## Which biaxial strain in the (110) plane gives CuPN2 (I-42d) the minimum optical phonon frequency I want

This page records a search for the biaxial strain in the (110) plane that brings the minimum optical phonon frequency of CuPN2 (I-42d) to 107 cm⁻¹ (tolerance 1 cm⁻¹), using PBEsol in the unnamed plane-wave code. Runs are possible at -2.4, -1.6, -0.8 and 0 % and at no other settings.

I started at −1.6 %, which gives 112 cm⁻¹. Too high so far. With only one point the direction is unclear, so the second run is at −0.8 %, giving 116 cm⁻¹. Drawing a straight line through the last two results puts the target near −2.60 %. So next is −2.4 %, giving 107 cm⁻¹. The target of 107 cm⁻¹ is met within the tolerance, and the search stops.